## The pressure required for a prescribed mean nearest-neighbour distance in Ta3W2C5 (I4/mmm)

For Ta3W2C5 (I4/mmm), I determine with PET-OMAD-S calculations in UPET the pressure at which the mean nearest-neighbour distance comes to 2.183 Å within 0.001 Å. Only the settings 0, 2, 4 and 6 GPa could be computed, so the answer has to be chosen from among them.

At 4 GPa, the first calculation yields 2.175 Å.

At this point my result was too low. It is known that pressure usually brings the atoms closer together, so the next setting I chose was 0 GPa, and it yielded 2.183 Å. The result agrees with 2.183 Å within the tolerance, which concluded the search. In total I made two runs.